Screening films with (001) faces for a target electron affinity

Among 14 films with (001) faces, a crystal with an electron affinity of 4.204 eV, within 0.100 eV, was sought. Candidates were calculated one after another using PBE in CP2K 2026.2. All structures used here had been relaxed beforehand with PBEsol.

The following values of band gap, one per candidate, came from earlier calculations.

```
candidate	crystal structure	film	band gap (eV)
Zr5Si5Se4O16(001)	–	13 Å, Se at the surface	0.4
NbNO(001)	P2_1/c	5.1 Å	1.7
PdPtSe4(001)	P2_1/c	8.9 Å	0.3
ZrSeO(001)	P2_13	11.6 Å	1.5
ZrHfO4(001)	P2_1	10.5 Å	2.4
HfTiO4(001)	P2_1	10.1 Å	2.7
ScInO3(001)	C2/m	19.7 Å	2.8
Co2GeSeS2(001)	P2_1	11.1 Å	0.2
YGaO3(001)	C2/m	6.0 Å	2.2
TaInSe2S2(001)	P2_1/c	12.7 Å	0.3
MgHf2O5(001)	Cmcm	5.2 Å	3.4
MgSnS2(001)	–	10 Å, Sn at the surface	0.7
CaMgSi(001)	Pnma	4.1 Å	0.5
BiVO4(001)	I4_1/a	11.6 Å	2.1
```

In earlier results for films with (001) faces, a smaller electron affinity was mostly found where the band gap was larger. This trend guided the search.

The first calculation, for CaMgSi(001), gave 2.140 eV.

Being too low, the value called for a crystal with a smaller band gap. Co2GeSeS2(001), at 0.2 eV, was chosen and gave 4.904 eV.

The value was too high. The search moved to a larger band gap with Zr5Si5Se4O16(001) (0.4 eV), which gave 4.193 eV.

Its result lay close enough to the target of 4.204 eV, so this was the crystal that was looked for.